Which of 13 point defects in crystals that contain iron has a defect formation energy of 1.806 eV, within 0.100 eV? The defect formation energy is calculated with PBE in Quantum ESPRESSO 7.5, one candidate at a time.

From earlier calculations, the candidates have the following outward shifts of the neighbours:

```
candidate  crystal structure                                                 defect  mean outward shift of neighbours (Å)
Mn2FeIr              Heusler                           Ir vacancy, cell of 31 atoms                                -0.149
Fe7Co                  Im-3m            Fe vacancy (next to 8 Fe), cell of 31 atoms                                -0.087
LiFePHO5                 P-1              O vacancy (site 1 of 5), cell of 35 atoms                                -1.218
BiFeO3                   R3c                    Fe-on-Bi antisite, cell of 30 atoms                                -0.234
FeCo               CsCl type                    Co-on-Fe antisite, cell of 32 atoms                                 0.018
Fe2Co21B6              Fm-3m                            B vacancy, cell of 28 atoms                                -0.045
Fe3Pd             Cu3Au type                           Pd vacancy, cell of 31 atoms                                -0.069
FeNi                    R-3m                           Fe vacancy, cell of 31 atoms                                -0.036
Fe6NiPt               P4/mmm  Fe vacancy (next to 10 Fe and 4 Pt), cell of 31 atoms                                -0.022
VFeCoSi                F-43m                     Co-on-V antisite, cell of 32 atoms                                 0.016
FeNiF4                  Cmmm    F vacancy (next to 1 Fe and 2 Ni), cell of 23 atoms                                -0.050
FeH4Cl2O2               C2/m                            H vacancy, cell of 35 atoms                                 0.085
FeS2                    Pnnm                           Fe vacancy, cell of 23 atoms                                 0.057
```

Earlier results hold a useful trend for point defects in crystals that contain iron. Their defect formation energies mostly fall as their outward shifts of the neighbours rise, so a larger outward shift of the neighbours points to a lower defect formation energy, and this guides the choice.

For the first candidate, the O vacancy in LiFePHO5, the result is 3.919 eV.

Too high, so we move to a larger outward shift of the neighbours. For the Ir vacancy in Mn2FeIr, with -0.149 Å, the result is 2.299 eV.

This is too high, so the next candidate has a larger outward shift of the neighbours: the Fe vacancy in Fe6NiPt, at -0.022 Å. It gives 1.657 eV.

From a straight line through the two latest results, the target lies at an outward shift of the neighbours of roughly -0.051 Å. We take the F vacancy in FeNiF4, with -0.050 Å, and obtain 4.239 eV.

Above the target: the next choice is the Fe vacancy in FeNi, with a larger outward shift of the neighbours of -0.036 Å, giving 1.747 eV.

This crystal is the one sought, and the search ends.